## Searching crystals of space group P4/mmm that contain carbon for a chosen density

Here the goal is a density of 5.7 g/cm³, to within 0.3 g/cm³, and the candidates are 10 crystals of space group P4/mmm that contain carbon. Using PBE in CP2K, we calculate them one at a time. The table below gives the mean atomic mass, which is known for all candidates:

```json
[
  {"candidate": "MgGaHC", "mean atomic mass (u)": 27},
  {"candidate": "TiNbPC", "mean atomic mass (u)": 46},
  {"candidate": "ZrTiC2", "mean atomic mass (u)": 41},
  {"candidate": "TiNbC2", "mean atomic mass (u)": 41},
  {"candidate": "MgInHC", "mean atomic mass (u)": 38},
  {"candidate": "Ti2CN", "mean atomic mass (u)": 30},
  {"candidate": "Ta2CN", "mean atomic mass (u)": 97},
  {"candidate": "HfTiPC", "mean atomic mass (u)": 67},
  {"candidate": "TaNbC2", "mean atomic mass (u)": 74},
  {"candidate": "MgAlHC", "mean atomic mass (u)": 16}
]
```

Earlier results for crystals of space group P4/mmm that contain carbon offer a useful guide: those with a higher mean atomic mass mostly have a higher density as well.

The search begins with MgAlHC, giving 2.7 g/cm³.

The result is below the target, so we turn to a crystal with a higher mean atomic mass, namely ZrTiC2 (41 u), which gives 5.7 g/cm³.

That matches the target of 5.7 g/cm³, so this crystal is the one the search was after.